## Adjustment of biaxial strain in the (100) plane toward a set density of states near the Fermi level for Ti2SeS (Imm2)

The target was a density of states near the Fermi level of 2.775 states/eV per atom for Ti2SeS (Imm2), within 0.004 states/eV per atom, reached by varying the biaxial strain in the (100) plane. The calculations used GFN1-xTB in tblite 0.8.0. Runs were possible only at -1.5, -0.75, 0, +0.75 and +1.5 %.

The search started at 0 %, which gave 2.708 states/eV per atom.

Since the result was too low and the direction was not yet known, a run at +1.5 % was added. It returned 2.774 states/eV per atom. That met the target of 2.775 states/eV per atom within the tolerance, which closed the search.